Which pressure brings BiVO4 (I4_1/amd) to the target density?

The aim is to find the pressure at which BiVO4 (I4_1/amd) reaches a density of 6.421 g/cm³, to within 0.030 g/cm³. We use PBEsol calculations, run in VASP. The settings we can compute are limited to 0, 3, 6, 9 and 12 GPa.

Our first run is at 0 GPa and gives 6.290 g/cm³.

The value so far is too low. Since pressure raises the density, the next setting to try is 3 GPa, which gave 6.441 g/cm³. That is inside the tolerance for a target of 6.421 g/cm³, so we stop after two runs.